### Which of the crystals that contain antimony has the density we want

Here the search runs over 13 crystals that contain antimony: the aim is a density of 7.361 g/cm³, within 0.200 g/cm³, and each candidate is calculated on its own with PBEsol in SIESTA 5.4.2. Each candidate comes with a known mean atomic mass, listed here:

```
candidate      structure  mean atomic mass (u)
AlGaSbAs            Pmm2                    73
AlBSbAs             P3m1                    59
YPdSb       half-Heusler                   106
AgSbTe2             R-3m                   121
Zr2Co2BiSb         P-4m2                   105
AlIn2Sb3            Imm2                   104
NaSbTe2             R-3m                   100
ScPb2SbO6          Fm-3m                    68
In7Au4Sb           P-43m                   143
B2SbAs             P-4m2                    55
AlGaInSb3           Pmm2                    96
Ag3Au3Sb2           Pmm2                   145
SrLaZnSbO6         F-43m                    51
```

Previous results for crystals that contain antimony suggest a useful rule: where the mean atomic mass is higher, the density is mostly higher too. The search makes use of this.

1. The first candidate is NaSbTe2, with a density of 5.305 g/cm³.
2. That is too low, so the next candidate should have a higher mean atomic mass: AgSbTe2, with 121 u. It gives 7.278 g/cm³.

This crystal is the one the search set out to find.